Target surface energy of GaAlAs2 (R3m) by varying the thickness of a film with (11-20) faces

Question: which thickness of a film with (11-20) faces gives GaAlAs2 (R3m) a surface energy of 0.619 J/m², to within 0.005 J/m²? Runs with UPET at the PET-OMAD-S level settle it. The possible settings are 4, 8, 12.1 and 16.1 Å, and no others.

The first run, at 16.1 Å, gives 0.713 J/m². With the first run at an extreme setting and its value too high, the search can only continue to one side. 12.1 Å gives 0.712 J/m².

Right direction, too short a step. Going on to 8 Å gives 0.707 J/m². Still short of the target after the last step, we go further to 4 Å, which yields 0.621 J/m². The target, 0.619 J/m², is met within tolerance, and the search ends.